The aim is to find the biaxial strain in the (0001) plane at which Ta3Nb3Pb2 (R32) attains a mean nearest-neighbour distance of 2.7664 Å, to within 0.0010 Å. Calculations with PBE in VASP provide the answer. Runs are available at -1.2, 0, +1.2 and +2.4 % and at no other settings.

We begin at +1.2 % and obtain 2.7776 Å. The current result is too high, and stretching a crystal usually moves its atoms apart. The next run therefore uses 0 % and yields 2.7658 Å. This meets the target of 2.7664 Å within the tolerance, so no further runs are needed.